Out of 10 crystals of space group P3m1, we want one whose effective hole mass comes to 0.37 mₑ, with a tolerance of 0.09 mₑ. The effective hole mass is computed with PBEsol in VASP 6.6.1, one candidate after another.

We start from the band gap of each candidate, which earlier calculations provide. The table shows the values.

```
candidate     band gap (eV)
Mg3Cd5SeS7             1.11
Be2Cd4Te3Se3           0.30
SiGe2SnO8              2.72
SiC5                   1.01
SiC7                   0.86
GdYO3                  3.32
Mg5HgTe4Se2            0.57
TiSiSn2O8              3.02
YBiO3                  2.33
ZrSi3O8                4.64
```

Among crystals of space group P3m1, a larger band gap mostly goes with a larger effective hole mass, according to earlier results. That helps us decide which candidate to try. Our first candidate, GdYO3, gives an effective hole mass of 0.96 mₑ. To bring the result down, we choose SiGe2SnO8, whose band gap of 2.72 eV is smaller. Its result is 2.64 mₑ. The result for SiGe2SnO8 breaks the rule of thumb, a reminder that the band gap is not the only factor. The search continues. We are above the target. The next crystal, Mg5HgTe4Se2, has a smaller band gap (0.57 eV) and gives 0.31 mₑ. With this result, the crystal we were after has been found.